This search covers 11 films that contain scandium. It looks for an ionisation energy of 4.90 eV, within 0.09 eV. Each run is a PBE calculation in CP2K 2026.2 for a single candidate. Each crystal structure was first relaxed with PBEsol. The present values were calculated afterwards.

Earlier calculations give the band gap for every candidate. The table lists them.

| candidate | crystal structure | film | band gap (eV) |
|---|---|---|---|
| Sc2Si2O7(110) | C2/m | 5.1 Å | 3.7 |
| ScAgS2(11-20) | R3m | 3.7 Å | 2.0 |
| ScAlIn2N4(010) | – | 8 Å, N at the surface | 1.2 |
| Sc2AlGaN4(110) | P4/mmm | 8.7 Å | 0.5 |
| MgScGaO4(11-20) | R3m | 6.6 Å | 3.3 |
| YSc4AlN6(110) | – | 9 Å, Al at the surface | 0.3 |
| Sc3InN4(11-20) | R-3m | 6.4 Å | 1.0 |
| ScN(001) | rock salt | 4.5 Å | 0.5 |
| Sc5Al5In10Sb4N16(010) | – | 8 Å, Sb at the surface | 0.9 |
| ScAlTeC(11-20) | R3m | 3.8 Å | 1.4 |
| Sc2Sb2Te5Se(010) | Cm | 6.0 Å | 0.4 |

Earlier results cover films that contain scandium. Within this group, the ionisation energy is mostly higher when the band gap is larger. This trend guides the next choice. Run 1: MgScGaO4(11-20). Result: 5.96 eV. The last result is too high. A crystal with a smaller band gap is next. This is ScAgS2(11-20), with a band gap of 2.0 eV. It gives 5.90 eV. Since the value is too high, Sc5Al5In10Sb4N16(010) follows. Its band gap of 0.9 eV is smaller. The calculation gives 5.34 eV. Too high. The next pick is Sc2Sb2Te5Se(010), whose band gap is smaller, at 0.4 eV. It gives 4.85 eV. This crystal is the one sought. The search ends after four runs.